The volume per atom of 11 crystals that contain chromium is calculated one candidate at a time, with r2SCAN in VASP, until one comes within 0.2 Å³ of 10.3 Å³. The following table gives the known mean atomic mass of every candidate.

| candidate | structure | mean atomic mass (u) |
|---|---|---|
| Cr2FeRuN | P4/mmm | 55 |
| NbCrN2 | P4/mmm | 43 |
| VCrB2 | C2/m | 31 |
| ZrCr2 | P6_3/mmc | 65 |
| CrW | CsCl type | 118 |
| Hf4CrN5 | I4/m | 84 |
| VCrB2 | Amm2 | 31 |
| Cr3Ge | Cu3Au type | 57 |
| CrSi | P2_13 | 40 |
| CrBC | P-6m2 | 25 |
| YCrO3 | Pnma | 38 |

Among crystals that contain chromium, earlier calculations indicate that those with a higher mean atomic mass generally also have a larger volume per atom, and the selection was made on this basis.

For the first candidate, CrBC, the volume per atom comes out as 7.4 Å³. Since the result is too low, Cr3Ge is chosen next for its higher mean atomic mass of 57 u. Its calculated value is 12.0 Å³. The straight line through the two latest results indicates a mean atomic mass of about 45 u. Among those left, NbCrN2, at 43 u, is nearest. It yields 10.3 Å³. As the result lies within the tolerance, the search ended with this crystal.